The mean nearest-neighbour distance of crystals that contain indium: a search for a given value

To identify which of 12 crystals that contain indium reaches a mean nearest-neighbour distance of 1.71 Å within 0.04 Å, the mean nearest-neighbour distance is calculated candidate by candidate with PBE as implemented in VASP.

The mean atomic mass is already known for each candidate and is listed in the following table.

| candidate | structure | mean atomic mass (u) |
|---|---|---|
| InAg3 | P-6m2 | 110 |
| Ti2InFe4As | R-3m | 64 |
| Ba2InPO6 | P4/mmm | 52 |
| GaIn3Sb3P | Pmm2 | 101 |
| InAg3 | Cu3Au type | 110 |
| Y3Al3In2N8 | Pm | 43 |
| Li2DyIn | Heusler | 73 |
| ScInSi2O7 | C2 | 30 |
| InAlN2 | R-3m | 42 |
| La2In3Sn2Pb | Pmmm | 133 |
| AlGaIn6Sb4As4 | Pm | 98 |
| Al2Ga3In3As8 | P3m1 | 75 |

Among crystals that contain indium, a higher mean atomic mass has been found in earlier results to go mostly with a larger mean nearest-neighbour distance, and the selection was guided accordingly.

For InAg3 (Cu3Au type), the first crystal calculated, the mean nearest-neighbour distance comes out as 2.99 Å. The result lies above the target. Accordingly, InAlN2, whose mean atomic mass of 42 u is lower, is calculated next and gives 2.16 Å. To lower the result, a crystal with a lower mean atomic mass is selected: ScInSi2O7 (30 u). Its calculation yields 1.73 Å. This crystal is therefore the one that was sought, and the search was concluded after three runs.